### Exercise: choosing from crystals that contain selenium by band gap

Using HSE06@PBE in GPAW 26.7.0, we calculated the band gap of one candidate at a time, looking among 12 crystals that contain selenium for a value of 1.42 eV within 0.04 eV. All crystal structures had been relaxed beforehand with PBE+D3(BJ). We already had the mean atomic mass for all candidates, as shown in the table.

| candidate | structure | mean atomic mass (u) |
|---|---|---|
| PtSnSe2S2 | P-3m1 | 89.3 |
| Al3Ga5Se6S2 | P3m1 | 60.5 |
| Hf2SnSe6 | P-3m1 | 105.5 |
| Sb8TeSe4S7 | Pm | 82.1 |
| Ga8Se7S | Cm | 71.4 |
| Mo4TeSeS6 | Pm | 65.2 |
| GeSe2 | Ibam | 76.9 |
| Ga2SeS | P2_1/m | 62.6 |
| CdSe5 | Pmn2_1 | 84.5 |
| ZrHf3Se8 | P-3m1 | 104.9 |
| Ga8Se5S3 | Pm | 65.6 |
| Al8Se5S3 | Pm | 44.2 |

Among crystals that contain selenium, earlier results showed that the band gap was mostly smaller where the mean atomic mass was higher. The search followed this trend.

1. For the first candidate, Sb8TeSe4S7, the calculation gave 1.19 eV.
2. The last value fell short of the target, so Ga8Se7S, with its lower mean atomic mass of 71.4 u, was calculated next, giving 1.57 eV.
3. Drawing a straight line through the last two results, we estimated that the target lay at a mean atomic mass of about 75.6 u. The closest remaining candidate was GeSe2 (76.9 u), which gave 1.40 eV.

The value was close enough to 1.42 eV, and the search stopped with this crystal.